# Choosing the biaxial strain in the (001) plane for a set strain normal to the plane in Ca3In (Fm-3m)

At which biaxial strain in the (001) plane does the strain normal to the plane of Ca3In (Fm-3m) reach -1.2 %, within 0.3 %? Calculations with MACE-MPA-0 in MACE 0.3.16 answer this. The available settings are limited to -2, -1, +1 and +2 %.

The search begins at +2 %, which gives -2.3 %. So far the value is too low. It is known that a crystal that is stretched in a plane usually gets thinner across it. This points to -1 % as the next setting. The result is 1.4 %. By a straight line through the last two results, the target lies at about +1.1 %. The nearest setting available is +1 %. There the result is -1.2 %. The result is close enough to the target. No further runs are needed.